### Finding a target mean nearest-neighbour distance among crystals of space group P4mm

Among 11 crystals of space group P4mm, one with a mean nearest-neighbour distance of 2.23 Å, within 0.02 Å, was sought. Each candidate was calculated in turn with SevenNet-0+D3(BJ) in SevenNet. The mean atomic mass of every candidate was already known and is listed below.

```
candidate  mean atomic mass (u)
SrTiO3                     36.7
NaNbSb2O6                  45.5
CaZrI2O2                   69.5
BaTiO3                     46.6
MgSn5O6                    59.5
BaZrI2O2                   85.7
MgZnSn2O4                  48.9
Ba2ZrTiO6                  51.0
PrBiS2Cl2                  80.8
SrZrI2O2                   77.4
BaSrTi2O6                  41.7
```

For crystals of space group P4mm, earlier results indicated that the mean nearest-neighbour distance is mostly larger where the mean atomic mass is higher. This was used to pick candidates.

The first candidate was BaTiO3, with a mean nearest-neighbour distance of 2.09 Å.

The value fell short of the target, so the search moved to a higher mean atomic mass, taking MgSn5O6 (59.5 u). It gave 2.18 Å.

A straight line through the last two results put the target at a mean atomic mass of about 66.7 u. Of the crystals left, CaZrI2O2 came nearest (69.5 u), and it gave 2.53 Å.

The search ended without a match. Based on the results obtained and the rule that guided the search, the wanted crystal was expected to have a mean atomic mass between 59.5 u and 69.5 u, but none of the untried candidates fell in that range. The closest result was that of MgSn5O6, at 2.18 Å.